To determine which of 11 crystals that contain nitrogen has a minimum direct gap of 1.05 eV (tolerance 0.10 eV), successive LDA (VWN) calculations were performed in FLEUR, one candidate at a time. The crystal structures used in these calculations had previously been relaxed with PBEsol. Below, the candidates are listed together with their previously known mean atomic mass.

```
candidate    structure  mean atomic mass (u)
In2BrN             R3m                    81
YAlN2         I4_1/amd                    36
Y2ScInN4           R3m                    49
GaAlN2            P3m1                    31
Sc2InN3          P-3m1                    41
YAl2N3            P3m1                    31
AlN           wurtzite                    20
AlN        zinc blende                    20
Al2InN3           P3m1                    35
HfSi5N8            I-4                    31
ScAlGa2N4        P-42m                    33
```

For crystals that contain nitrogen, previous calculations indicate that those with a higher mean atomic mass mostly have a smaller minimum direct gap, and the next candidate was chosen on this basis.

1. For the first candidate, Al2InN3, the calculation gave 1.22 eV.
2. To lower the value, a candidate with a higher mean atomic mass was selected. YAlN2, with 36 u, gave 1.04 eV.

This crystal thus satisfies the target of 1.05 eV and concludes the search.